### Picking a crystal by its surface energy from among films with (110) faces

Among 13 films with (110) faces, I looked for a surface energy of 0.665 J/m² to within 0.080 J/m², calculating one candidate at a time with PET-OMat-S+D3(BJ) in UPET 0.3.1. I started from earlier calculations, which provide the mean nearest-neighbour distance of every candidate, as listed below.

```
candidate        crystal structure    film  mean nearest-neighbour distance (Å)
CsCl(110)                rock salt  22.5 Å                                3.442
ZrPtSi(110)           half-Heusler   6.4 Å                                2.535
Ti2GaPt2Sb(110)              I-42d  10.7 Å                                2.553
ZnO(110)               zinc blende   8.2 Å                                1.941
GaP(110)               zinc blende   7.8 Å                                2.341
In2AsP(110)                  I-42d   4.3 Å                                2.545
AlCuTe2(110)                 I-42d   6.4 Å                                2.563
CaB6(110)                    Pm-3m   5.9 Å                                1.854
GaSb(110)              zinc blende  17.6 Å                                2.652
TiSnS4(110)                   Imma   5.0 Å                                2.355
CsTlICl(110)                  P4mm   6.8 Å                                3.132
ZnTe(110)              zinc blende  10.9 Å                                2.610
RbBr(110)                CsCl type  14.4 Å                                3.547
```

Earlier results for films with (110) faces show that those with a larger mean nearest-neighbour distance mostly have a lower surface energy, and I used this to guide my choice.

1. The first candidate is ZrPtSi(110), and its surface energy comes out as 2.363 J/m².
2. Since the value is too high, I chose CsCl(110), with a mean nearest-neighbour distance of 3.442 Å, which is larger. The result is 0.259 J/m².
3. By a straight line through the last two points, the target should lie at a mean nearest-neighbour distance near 3.267 Å. I chose CsTlICl(110) (3.132 Å) and got 0.135 J/m².
4. The result for CsTlICl(110) moved away from the target, against the rule of thumb, so the mean nearest-neighbour distance is not all that counts. I carried on with the search. Falling short of the target, I turned to a crystal with a smaller mean nearest-neighbour distance, GaSb(110) at 2.652 Å. It gives 0.664 J/m².

So this is the crystal the search was meant to find.